**Biaxial strain in the (010) plane required for a target volume per atom in BiSBr (Pnma)**

Task: find the biaxial strain in the (010) plane at which the volume per atom of BiSBr (Pnma) reaches 26.372 Å³, within 0.070 Å³. Calculations with PBE+D3(BJ) in CP2K answer this. Only the following settings are available for runs: -2, -1, 0, +1 and +2 %.

The search begins at +2 %, with a result of 27.840 Å³.

The current value is too high, and stretching a crystal usually gives it more volume. The search therefore moves to 0 %. The result there is 27.067 Å³.

A linear estimate from the last two runs puts the target at about -1.8 %. The run at -2 %, the closest setting, gives 26.410 Å³.

This is close enough to 26.372 Å³. The search is complete.